# Selection of a crystal of prescribed net spin moment per atom from films with (111) faces that contain iron

The target is a net spin moment per atom of 1.81 μB ± 0.05 μB. Among 9 films with (111) faces that contain iron, candidates are calculated one by one using PBE (SIESTA 5.4.2). Input structures were relaxed with PBEsol in a separate step. Earlier calculations give the density of states near the Fermi level of each candidate:

```
candidate       crystal structure                    film  DOS within 0.2 eV of the Fermi level (states/eV per atom)
Fe3Ge(111)             Cu3Au type                   4.1 Å                                                        1.0
Fe3Pt(111)             Cu3Au type                   6.4 Å                                                        1.2
GaFe3(111)             Cu3Au type                   6.2 Å                                                        1.1
FeNi3(111)             Cu3Au type                   6.0 Å                                                        0.9
Fe3Ni(111)             Cu3Au type                   4.0 Å                                                        1.1
Fe3Ni3Ge2(111)                  –  8 Å, Ni at the surface                                                        1.1
Fe3Os3Ge2(111)                  –  8 Å, Os at the surface                                                        1.0
Fe3Pt3Ge2(111)                  –  8 Å, Pt at the surface                                                        0.6
Fe(111)                       bcc                   5.6 Å                                                        1.2
```

Among films with (111) faces that contain iron, previous calculations indicate that those with a higher density of states near the Fermi level mostly have a larger net spin moment per atom, which is used to select the next candidate.

Starting with Fe(111), the net spin moment per atom is 2.64 μB. Since the result is too high, the next candidate has a lower density of states near the Fermi level. Fe3Os3Ge2(111), with 1.0 states/eV per atom, gives 0.92 μB. The value falls short of the target. GaFe3(111), whose density of states near the Fermi level is higher at 1.1 states/eV per atom, is calculated next. It gives 1.83 μB. GaFe3(111) meets the target with 1.83 μB (target 1.81 μB), after three runs.